Among 11 crystals that contain rhenium, we look for one with a maximum zone-centre phonon frequency without LO shift of 234 cm⁻¹ within 30 cm⁻¹, calculating the maximum zone-centre phonon frequency without LO shift with PET-OMAD-S in UPET 0.3.1 for one candidate at a time. For each candidate, the volume per atom is already known from earlier calculations:

| candidate | structure | volume per atom (Å³) |
|---|---|---|
| ReC2 | P6_3/mmc | 9.187 |
| ReWO6 | Cmmm | 14.766 |
| ReP2 | P6_3/mmc | 15.179 |
| NbRe2 | CdI2 type | 15.448 |
| TaReWP3 | Cm | 14.454 |
| TiTaRe2 | Pmmm | 15.323 |
| VRe4 | Fmmm | 14.315 |
| ReW3O12 | Amm2 | 13.694 |
| TiVRe | Imma | 15.082 |
| ReMo | CsCl type | 14.993 |
| ReMoO6 | P6/mmm | 14.691 |

For crystals that contain rhenium, earlier results link a larger volume per atom to a mostly lower maximum zone-centre phonon frequency without LO shift, and the search relies on this link.

The first candidate is ReWO6, and its maximum zone-centre phonon frequency without LO shift comes out as 986 cm⁻¹.

This is too high, so we turn to a crystal with a larger volume per atom: TiTaRe2, with 15.323 Å³, which gives 315 cm⁻¹.

A straight line through the last two results puts the target at a volume per atom of about 15.390 Å³. Of the remaining candidates, NbRe2 comes closest, with 15.448 Å³, and gives 237 cm⁻¹.

The value lies within the tolerance, so this is the crystal in question and no further candidates need checking.